Using PBE in VASP, we look for the share of Ag replaced by Fe at which the lattice parameter a of Ag (fcc) equals 4.128 Å to within 0.002 Å. Keep in mind that calculations can be run only at 0, 3.7, 6.25 and 12.5 %, so the answer has to be one of these settings.

At 3.7 %, the first calculation gives 4.136 Å. Too high so far. We need a second point to see the trend, and a run at 12.5 % gives 4.107 Å. Following a straight line through the last two runs leads to roughly 6.1 %. The closest available setting, 6.25 %, yields 4.127 Å. With this result inside the tolerance, the search is complete. It took three runs in total.